## Finding the biaxial strain in the (001) plane that gives CsAlO2 (Fd-3m) a target minimum direct gap

The minimum direct gap of CsAlO2 (Fd-3m) should come to 4.343 eV, within 0.010 eV. I search over the biaxial strain in the (001) plane, with PBEsol in GPAW. I have no settings other than -1, 0, +1 and +2 % to work with.

At 0 % the result is 4.322 eV.
Below the target. To find the direction, I add a run at −1 %. It gives 4.350 eV.
This is close enough to 4.343 eV. The search ends after two runs.
If interpolated between runs, 4.343 eV falls at about −0.75 %.